The question is this. At what strain along [0001] under uniaxial stress does the volume per atom of CuPt (R-3m) reach 13.706 Å³, within 0.010 Å³? We answer it with MEAM calculations in LAMMPS 22 Jul 2025. Bear in mind that the runs are limited to -2, -1, 0, +1 and +2 %.

The first run is at 0 %. It gives 13.818 Å³.

So far the value is too high. Since stretching a crystal usually gives it more volume, the search moves to -2 %. The result is 13.703 Å³. The target is met, so the search finishes.